# Searching among crystals that contain boron for a target maximum atomic spin moment

Which of the 10 crystals that contain boron reaches a maximum atomic spin moment of 1.13 μB, within 0.04 μB? The candidates are calculated in turn with revPBE, using VASP. Before the present calculations, all structures were relaxed with PBE.

The table below lists the density of states near the Fermi level of every candidate, taken from earlier calculations.

```
candidate  structure  DOS within 0.2 eV of the Fermi level (states/eV per atom)
MnCoB           Fmmm                                                      0.800
CoRuB           Fmmm                                                      0.931
Fe2NiRuB2       Fmm2                                                      0.792
CoNiB           Fmmm                                                      0.851
MnFe2NiB2       Fmm2                                                      0.597
Fe2CoNiB2       Fmm2                                                      0.900
CoPdB           Fmmm                                                      0.881
Fe2NiPdB2       Fmm2                                                      0.684
FeCoB           Fmmm                                                      0.750
Fe2NiPtB2       Fmm2                                                      0.691
```

In earlier results for crystals that contain boron, the density of states near the Fermi level and the maximum atomic spin moment mostly move in opposite directions: a higher density of states near the Fermi level goes with a smaller maximum atomic spin moment. This is used to select the next candidate. Starting with Fe2NiPtB2, the maximum atomic spin moment is found to be 2.21 μB. Since the value lies above the target, CoPdB follows, with its higher density of states near the Fermi level of 0.881 states/eV per atom. It yields 1.12 μB. With this value the target of 1.13 μB is met within the tolerance, and this crystal is taken as the one sought.